Here is the question. At which pressure does the volume per atom of CaGa5 (F-43m) reach 19.48 Å³, within 0.03 Å³? We answer it with WC calculations in SIESTA. Nothing between the listed points is computed. The available settings are 0, 0.5, 1 and 2 GPa.

Start with 0 GPa. The value comes out at 19.83 Å³. Right now we are too high. From physics, pressure lowers the volume per atom. So the next run should use 0.5 GPa. That run gives 19.63 Å³. Draw a straight line through the last two runs. It hits the target at about 0.87 GPa. The nearest setting we can use is 1 GPa, and it gives 19.47 Å³. This is close enough. The run at 1 GPa gives 19.47 Å³. The search needed three runs.